# Screening crystals of space group Pmm2 that contain bromine by volume per atom

Search across 10 crystals of space group Pmm2 that contain bromine. Target volume per atom: 33.79 Å³ ± 0.70 Å³. Each candidate is run with PBE in VASP.

Known mean atomic mass for each candidate:

| candidate | mean atomic mass (u) |
|---|---|
| ZrWPBr | 96 |
| ZrRuPBr | 76 |
| Na2Ag2BrCl3 | 56 |
| Ag2Hg2BrCl3 | 100 |
| Cd4PTe2Br | 102 |
| Cs2Pb2I3Br3 | 130 |
| CaMgAsBr | 55 |
| CaCdAsBr | 77 |
| Ti2BrN | 47 |
| CsGeI2Br | 108 |

The choice follows a trend seen before in crystals of space group Pmm2 that contain bromine. A higher mean atomic mass there mostly means a larger volume per atom. Ti2BrN is run first and gives 14.30 Å³. The result is below target, so Cd4PTe2Br, with a higher mean atomic mass of 102 u, is next. It gives 33.91 Å³. That matches the target of 33.79 Å³, so this crystal is the answer. Search closed after two runs.